My aim in this section is to find the biaxial strain in the (001) plane at which Ac2ZnSn (Heusler) attains an in-plane stress of 0.230 GPa, to within 0.050 GPa. The calculations were done with r2SCAN, using the unnamed plane-wave code. The available data are limited to the settings -1, -0.5, +0.5 and +1 %.

I started the search at -1 %, where the value comes out as -0.469 GPa. It is known that more stretching needs more tensile stress. With the current value too low, this points me towards -0.5 %, where the result is -0.244 GPa. A straight line through the last two runs reaches the target at about +0.55 %. The nearest available setting is +0.5 %, and there I obtain 0.259 GPa. The search ends at +0.5 % with 0.259 GPa, within tolerance of the target, after three runs.